Matching the mean nearest-neighbour distance of Mg2Ge (antifluorite) to a target by changing the pressure

At which pressure does the mean nearest-neighbour distance of Mg2Ge (antifluorite) reach 2.7439 Å, within 0.0010 Å? We answer this with r2SCAN calculations in GPAW 26.7.0. The choice of setting is limited to 0, 0.5, 1 and 1.5 GPa.

The search begins at 0 GPa, which gives 2.7599 Å.

The current result is too high. It is known that pressure usually brings the atoms closer together. This points to 1 GPa, which gives 2.7441 Å. The target is met within the tolerance, and the search is complete.